The task is to find the biaxial strain in the (0001) plane that brings the maximum zone-centre phonon frequency without LO shift of NiS (NiAs type) to 287 cm⁻¹, within 1 cm⁻¹. Each run is a calculation with r2SCAN in VASP. The allowed settings are -2.4, -1.2, 0, +1.2 and +2.4 %, and no others.

At 0 %, the calculation gives 294 cm⁻¹. The value exceeds the target. We do not yet know the direction of change, so a second run is made at −2.4 %. The result is 298 cm⁻¹. We moved away from the target. The next setting, +1.2 %, lies on the other side. There we get 291 cm⁻¹. A straight line through the last two runs reaches the target at about +3.3 %. The nearest available setting is +2.4 %. It gives 287 cm⁻¹. This is within the tolerance. The search ends here.